Finding the pressure that gives SiC (Pnnm) a set lattice parameter a

The task: find the pressure that gives SiC (Pnnm) a lattice parameter a of 4.95 Å, within 0.01 Å. We calculate with PBE+D3(BJ) in CP2K. The runs exist for 0, 4, 8, 12 and 16 GPa, and for no other settings.

The first run, at 0 GPa, gives 5.07 Å. Our current result is too high. Because pressure usually shortens the lattice parameters, we choose 8 GPa next. That run gives 5.01 Å. Fit a straight line to the last two points. It predicts the target at about 16.0 GPa. At 16 GPa, the nearest setting, we obtain 4.95 Å. We are within the tolerance now, and the search stops after three runs.